## Finding the pressure that gives CsI (CsCl type) the wanted minimum direct gap

Calculations with TASK in GPAW 26.7.0 were used to determine the pressure for which CsI (CsCl type) reaches a minimum direct gap of 6.4 eV, within 0.1 eV. We took structures that had already been relaxed with r2SCAN. The available runs are restricted to 0, 1.5, 3 and 4.5 GPa, and intermediate settings were not computed.

The search began at 1.5 GPa, where the value is 6.1 eV. The value is below the target, but a single run gives no direction, so we tried 0 GPa next and obtained 6.4 eV. This is within the tolerance, which ends the search after two runs.